Sought is the pressure that brings the lattice parameter a of CO2 (R-3c) to 9.375 Å, to within 0.040 Å, as calculated with HSE06+D3 in VASP 6.6.1. Only the following settings are available: 0, 1, 2, 3 and 4 GPa.

Starting at 0 GPa, the result is 10.082 Å.
The value so far is too high. Since pressure usually shortens the lattice parameters, the next setting is 1 GPa, which gives 9.734 Å.
From the last two runs, a linear estimate gives about 2.0 GPa. Of the settings available, 2 GPa is nearest: 9.533 Å.
By a linear estimate from the last two runs, the target lies near 2.8 GPa. The closest setting available, 3 GPa, gives 9.383 Å.
This is within the tolerance, so the search ends here.

Each run mentioned above appears in the following table, in the order it was made.

```
pressure (GPa)   a (Å)
0               10.082
1                9.734
2                9.533
3                9.383
```